# The band gap of crystals of space group P3m1: a targeted search

This page records a search among 10 crystals of space group P3m1 for a band gap of 0.6 eV (tolerance 0.1 eV). Each candidate was calculated individually with PBE as implemented in the unnamed plane-wave code.

Values of the formation energy from earlier calculations are available for all candidates and are shown in the table.

| candidate | formation energy (eV/atom) |
|---|---|
| CoIrRu2 | 0.034 |
| Zn2CdHgS4 | -0.577 |
| YAlInN3 | -0.673 |
| GaIn2SbAs2 | -0.193 |
| Mg3Te2Se | -0.985 |
| CsAu3PCl | -0.419 |
| Ge13Sn3 | 0.049 |
| MgZnCd2O4 | -1.465 |
| LaY2ScO6 | -3.386 |
| HfTa2Si3C6 | -0.031 |

The selection is guided by earlier results for crystals of space group P3m1: in these, a higher formation energy mostly goes with a smaller band gap. A first calculation on YAlInN3 yields 1.6 eV. The value lies above the target. Ge13Sn3, whose formation energy is higher at 0.049 eV/atom, is therefore calculated next and gives 0.0 eV. Linear estimate from the last two results: a formation energy of about -0.222 eV/atom. The closest remaining candidate is GaIn2SbAs2, at -0.193 eV/atom. It gives 0.0 eV. The value lies below the target. Zn2CdHgS4, whose formation energy is lower at -0.577 eV/atom, is therefore calculated next and gives 0.7 eV. The result falls within the tolerance, so this crystal is the one that was looked for, and the search ends after four runs.